To identify which of 11 crystals of three elements has a density of 6.161 g/cm³, within 0.200 g/cm³, candidates are calculated singly with PBEsol in SIESTA 5.4.2. The mean atomic mass of each candidate is already known and is listed below.

| candidate | structure | mean atomic mass (u) |
|---|---|---|
| Cr2CuS4 | C2/m | 42.25 |
| SrMoO3 | I4/mcm | 46.31 |
| YAuS2 | R-3m | 87.50 |
| In4CuAu3 | P2/m | 139.22 |
| Ni3Cu7Ag2 | P-4m2 | 69.72 |
| BaLu2Zr | P-6m2 | 144.62 |
| Mn3Zn2Au | Cmmm | 82.09 |
| TaVO5 | Cmmm | 44.56 |
| HfAlCu | half-Heusler | 89.67 |
| In3BP4 | P-43m | 59.90 |
| Lu2SnTe | I-42d | 149.06 |

Among crystals of three elements, those with a higher mean atomic mass have mostly had a higher density in earlier results, and the search uses this as a guide. The first candidate is Lu2SnTe, with a calculated density of 6.468 g/cm³. The result is too high. The next candidate, BaLu2Zr, has a lower mean atomic mass (144.62 u) and gives 8.094 g/cm³. The result of BaLu2Zr did not follow the working rule and moved away from the target. Other factors besides the mean atomic mass are involved, and further candidates are calculated. Since the value exceeds the target, a crystal with a lower mean atomic mass is chosen next. This is HfAlCu, at 89.67 u, which gives 8.552 g/cm³. The result for HfAlCu moved away from the target, contrary to the working rule, so the mean atomic mass does not determine the outcome alone. The search continues. Since the value exceeds the target, a crystal with a lower mean atomic mass is chosen next. This is SrMoO3, at 46.31 u, which gives 6.195 g/cm³. The search ends here, since this crystal meets the target within the tolerance.